To find the thickness of a film with (11-20) faces that brings the band gap of HgCdTe2 (P3m1) to 1.79 eV, within a tolerance of 0.05 eV, a sequence of HSE06 calculations was run with VASP 6.6.1. The geometries entering these calculations stem from an earlier relaxation with r2SCAN. In practice this question can only be addressed at 4.6, 6.9, 9.2 and 11.5 Å, since these are the only settings at which runs are possible.

At 6.9 Å, the initial calculation yields 2.09 eV. The result exceeds the target, but one run alone does not reveal which way to move, so a further calculation at 9.2 Å follows and gives 1.82 eV. As this result falls within the tolerance around the target of 1.79 eV, the search stopped at this point.